### On the thickness of a film with (001) faces required for a prescribed density of states near the Fermi level of VNi2 (Immm)

For VNi2 (Immm), the thickness of a film with (001) faces is sought that yields a density of states near the Fermi level of 1.022 states/eV per atom, with a tolerance of 0.050 states/eV per atom. Answers are obtained from LDA calculations carried out with SIESTA. In the present work, only the settings 3.8, 7.5, 11.3 and 15 Å were accessible to calculation.

An initial calculation at 3.8 Å yields 1.988 states/eV per atom.

A result that is too high at the outermost setting leaves only one direction open. The subsequent run therefore used 7.5 Å, for which the value was 1.365 states/eV per atom.

The result approached the target without attaining it, and the next setting, 11.3 Å, lies further on. It returns 1.148 states/eV per atom.

The last step went in the right direction but not far enough, so the next run is made further on, at 15 Å. It gives 1.033 states/eV per atom.

This value lies within the tolerance, and the search therefore ends after four runs.